Goal: a minimum direct gap of 0.46 eV ± 0.01 eV for GaInTeSe (single layer), by varying the biaxial strain in its plane. Calculations: PBEsol, VASP. The available settings are -1.2, 0, +1.2 and +2.4 %, and no others.

The first run, at 0 %, gives 0.38 eV. The value falls short of the target. A second run at +1.2 %, to find the direction, gives 0.46 eV. This is within the tolerance of the target, so the search ends.